### Screening crystals of three elements for a chosen value of minimum direct gap

Which of these 13 crystals of three elements has a minimum direct gap of 3.1 eV, within 0.1 eV? I answered this with HSE06+D3(BJ) calculations in VASP 6.6.1, one candidate after another. The crystal structures were relaxed beforehand with PBEsol, not with the method used here. The mean atomic mass is already known for every candidate and is listed below.

```json
[
  {"candidate": "KCuO", "structure": "I4/mmm", "mean atomic mass (u)": 39.5},
  {"candidate": "AlIn2N3", "structure": "P-3m1", "mean atomic mass (u)": 49.8},
  {"candidate": "MgSnO2", "structure": "P2_1/m", "mean atomic mass (u)": 43.8},
  {"candidate": "Sr2HN", "structure": "R-3m", "mean atomic mass (u)": 47.6},
  {"candidate": "AlBiO3", "structure": "R3c", "mean atomic mass (u)": 56.8},
  {"candidate": "GeSnN2", "structure": "Ima2", "mean atomic mass (u)": 54.8},
  {"candidate": "Cd2SeS", "structure": "P3m1", "mean atomic mass (u)": 84.0},
  {"candidate": "Zn2SeS", "structure": "P3m1", "mean atomic mass (u)": 60.4},
  {"candidate": "Ga2AsP", "structure": "R3m", "mean atomic mass (u)": 61.3},
  {"candidate": "Mg3ZnO4", "structure": "R-3m", "mean atomic mass (u)": 25.3},
  {"candidate": "AgAu2N", "structure": "P4/mmm", "mean atomic mass (u)": 129.0},
  {"candidate": "Al5As4P", "structure": "Imm2", "mean atomic mass (u)": 46.6},
  {"candidate": "LaCO", "structure": "C2/m", "mean atomic mass (u)": 55.6}
]
```

I rely on a trend seen in earlier results for crystals of three elements: those with a higher mean atomic mass mostly have a smaller minimum direct gap.

Starting with GeSnN2, I obtain a minimum direct gap of 2.1 eV. The result is too low. Next is KCuO, whose mean atomic mass is lower at 39.5 u, and it gives 3.0 eV. So this is the one, found after two runs.